Which strain along [010] under uniaxial stress gives Si2Ge (Cm) the wanted uniaxial stress

For Si2Ge (Cm), the strain along [010] under uniaxial stress that gives a uniaxial stress of -1.5 GPa, within 0.3 GPa, is sought here with Tersoff in LAMMPS 22 Jul 2025. Calculations can be carried out only at the following settings: -2, -1, +1 and +2 %.

The search starts at +1 %, which gives 1.4 GPa.

At this stage the value is too high. Given that more stretching needs more tensile stress, -1 % is the setting to try next, and it gives -1.4 GPa. This meets the target of -1.5 GPa within the tolerance, and no further runs are needed after two runs.